For Sr2MgWO6 (I4/m), the mean nearest-neighbour distance depends on the biaxial strain in the (001) plane. The aim is a mean nearest-neighbour distance of 2.070 Å, within 0.001 Å. We calculate it with PBE in CP2K. Only the settings -3.6, -2.4, -1.2 and 0 % can be computed. Values between them are not available.

We begin at 0 %. The result is 2.089 Å. The current value is too high. We recall that stretching a crystal usually moves its atoms apart. This points to −1.2 % as the next setting, and the calculation gives 2.079 Å. The last two runs define a straight line. It meets the target at roughly −2.3 %. The closest setting available is −2.4 %, with a result of 2.071 Å. The result is close enough to 2.070 Å. The search is complete after three runs.